Here the task is to find, among 11 crystals that contain beryllium, a crystal whose density is 4.46 g/cm³, with a tolerance of 0.10 g/cm³. Each candidate is calculated separately with PBEsol, running VASP 6.6.1. The table below lists the mean atomic mass of each candidate, which is already known.

| candidate | mean atomic mass (u) |
|---|---|
| BeH2 (rutile) | 4 |
| BeTe3 (P-42_1m) | 98 |
| Zn3BeTe4 (P-43m) | 89 |
| BeCdSeS (Pmm2) | 58 |
| BeHg3TeS3 (Pmm2) | 104 |
| Zn3BeTeS3 (R3m) | 54 |
| Be4SeS3 (P-43m) | 26 |
| ZnBeTe2 (P-4m2) | 82 |
| ZnBeTeSe (I-4m2) | 70 |
| Be3Hg2SeS4 (R3m) | 64 |
| ZnBe2CdO4 (Pm) | 32 |

Among crystals that contain beryllium, a higher mean atomic mass has mostly gone with a higher density in earlier results, so I let that steer the search.

1. For ZnBeTe2, the first candidate, I find 5.49 g/cm³.
2. The result is too high. The next candidate should have a lower mean atomic mass, so I take Be3Hg2SeS4, with 64 u, and obtain 5.64 g/cm³.
3. This goes against the rule of thumb: Be3Hg2SeS4 takes me further from the target. So the mean atomic mass is not the whole story, and I keep going. Since the value lies above the target, I choose a crystal with a lower mean atomic mass. This is Zn3BeTeS3 (54 u), which gives 4.44 g/cm³.

That is within the tolerance, so this is the crystal I was looking for.